Matching a set volume per atom within a group of crystals of space group R-3m

Among 8 crystals of space group R-3m, one with a volume per atom of 20.032 Å³ (tolerance 0.400 Å³) is sought. Each candidate is calculated in turn with PBE in the unnamed plane-wave code.

Known mean atomic mass of each candidate:

| candidate | mean atomic mass (u) |
|---|---|
| Sn2TeO3 | 69 |
| Zr2MnN2 | 53 |
| RuSi4 | 43 |
| Mg2S3 | 29 |
| BeC2 | 11 |
| WSe2 | 114 |
| Zr | 91 |
| CaF | 30 |

Among crystals of space group R-3m, a higher mean atomic mass has mostly gone with a larger volume per atom in earlier results, and the choice follows this. The first run, for Zr2MnN2, gives 14.724 Å³. Too low. Next is Sn2TeO3, whose mean atomic mass is higher (69 u). Result: 17.663 Å³. By a straight line through the last two results, the target lies at a mean atomic mass of about 82 u, so Zr (91 u) is next: 23.141 Å³. After three runs, the search ends without a match for 20.032 Å³. By the results and the guiding rule, the mean atomic mass should fall between 69 u and 91 u. No untried candidate has a mean atomic mass there. The nearest result was that of Sn2TeO3, at 17.663 Å³.